Matching a target defect formation energy within aluminium vacancies

This search covers 16 aluminium vacancies. It looks for a defect formation energy of 7.064 eV, within 0.400 eV. Each run is an r2SCAN calculation in VASP for a single candidate. Known values of the outward shift of the neighbours from earlier calculations are listed for all candidates.

| candidate | crystal structure | defect | mean outward shift of neighbours (Å) |
|---|---|---|---|
| Al7Sb6As | R3m | Al vacancy (site 3 of 7), cell of 41 atoms | −0.18 |
| NbAl6W | C2/m | Al vacancy (next to 8 Al, 2 Nb and 2 W), cell of 23 atoms | −0.03 |
| ScAl2BiO6 | R3 | Al vacancy (site 2 of 2), cell of 39 atoms | 0.17 |
| GaAlN2 | P3m1 | Al vacancy (site 1 of 2), cell of 31 atoms | 0.22 |
| TiAlWC | P-6m2 | Al vacancy (next to 6 Al and 6 W), cell of 31 atoms | −0.01 |
| Hf4AlGaN2 | P-6m2 | Al vacancy, cell of 31 atoms | −0.01 |
| Al9CuAg2 | P4/mmm | Al vacancy (site 3 of 4), cell of 23 atoms | −0.06 |
| Ta3Al5 | P4/mmm | Al vacancy (next to 8 Al and 4 Ta), cell of 31 atoms | −0.02 |
| AlN | wurtzite | Al vacancy, cell of 35 atoms | 0.19 |
| ScAl2N3 | Immm | Al vacancy, cell of 29 atoms | 0.15 |
| ZnAl2S4 | spinel | Al vacancy, cell of 27 atoms | 0.10 |
| NbAl10Mo | P312 | Al vacancy (site 3 of 5), cell of 35 atoms | −0.02 |
| Al2GaN3 | Cm | Al vacancy (site 4 of 4), cell of 35 atoms | 0.21 |
| LuAl2 | cubic Laves | Al vacancy, cell of 23 atoms | −0.05 |
| Al8Cu3Ru | C222 | Al vacancy (next to 11 Al and 4 Cu), cell of 35 atoms | −0.01 |
| Sc3Al3WO12 | R3 | Al vacancy, cell of 37 atoms | 0.38 |

The choice of candidates relies on earlier results for aluminium vacancies. There, the defect formation energy mostly rises with the outward shift of the neighbours. Those with a larger outward shift of the neighbours mostly have a higher defect formation energy. The Al vacancy in Al7Sb6As is calculated first. It gives 3.185 eV. The last result is too low. A crystal with a larger outward shift of the neighbours is next. This is the Al vacancy in NbAl6W, with an outward shift of the neighbours of −0.03 Å. It gives 0.746 eV. The result for the Al vacancy in NbAl6W moved away from the target. This goes against the rule of thumb. The outward shift of the neighbours is not all that counts. Since the value is too low, the Al vacancy in Al2GaN3 follows. Its outward shift of the neighbours of 0.21 Å is larger. The calculation gives 9.513 eV. The last two results define a straight line. It reaches the target near an outward shift of the neighbours of 0.14 Å. The Al vacancy in ScAl2N3 is the nearest candidate left, at 0.15 Å. It gives 7.937 eV. By a straight line through the last two points, the target needs an outward shift of the neighbours of about 0.12 Å. Of the remaining crystals, the Al vacancy in ZnAl2S4 is closest with 0.10 Å. It yields 6.940 eV. Its value meets the target of 7.064 eV within the tolerance. The search stops with this crystal.